One of 13 crystals of three elements is to be identified whose minimum direct gap comes to 4.44 eV, within 0.10 eV. The candidates are calculated in turn with optB88-vdW in SIESTA. Structural relaxation preceded the calculations and was carried out with LDA.

The mean atomic mass of each candidate is already known and is listed in the following table.

| candidate | structure | mean atomic mass (u) |
|---|---|---|
| GaAlAs2 | Cm | 61.64 |
| ZnAl2O4 | spinel | 26.19 |
| Si3Ge3N8 | R3 | 29.59 |
| Al3GaO6 | R3 | 24.67 |
| GaIn3O6 | R3 | 51.02 |
| Al2CoO4 | spinel | 25.27 |
| Si2GeN4 | Pm | 26.40 |
| Sc2ZnO4 | spinel | 31.33 |
| GaBP2 | R3m | 35.62 |
| Sc3GaO6 | R3 | 30.06 |
| SiGeO4 | P-42_1m | 27.45 |
| ZnIn2O4 | spinel | 51.29 |
| ZnGa2O4 | spinel | 38.40 |

In earlier results for crystals of three elements, the mean atomic mass and the minimum direct gap mostly move in opposite directions, a higher mean atomic mass corresponding to a smaller minimum direct gap. This trend directs the search.

1. GaAlAs2 is calculated first and gives 1.29 eV.
2. Too low a result calls for a lower mean atomic mass. The candidate GaBP2, at 35.62 u, gives 1.41 eV.
3. Being below the target, the result points to a crystal with a lower mean atomic mass. For Al3GaO6, with 24.67 u, the calculation gives 5.27 eV.
4. A straight line through the last two results places the target at a mean atomic mass of about 27.02 u. Of the remaining candidates, SiGeO4 comes nearest (27.45 u), and it gives 3.13 eV.
5. A linear estimate from the last two results puts the target near a mean atomic mass of 25.75 u. The closest remaining candidate is ZnAl2O4, with 26.19 u, which yields 4.48 eV.

With this result the search among the crystals is complete, after five runs.